The goal is a density of 5.851 g/cm³ for MnTe (I-4m2), within 0.030 g/cm³. The setting varied is the pressure. Calculations use PBEsol in Quantum ESPRESSO. Runs are possible only at the following settings: 0, 1.5, 3 and 6 GPa.

The search starts at 0 GPa. The result is 5.176 g/cm³.

The value so far is too low. Since pressure raises the density, the next setting is taken from the side this points to. That setting is 3 GPa. It gives 5.516 g/cm³.

A straight line through the last two runs reaches the target at about 6.0 GPa. The nearest available setting is 6 GPa. The run at 6 GPa gives 5.832 g/cm³.

This value lies within the tolerance. The search is complete after three runs.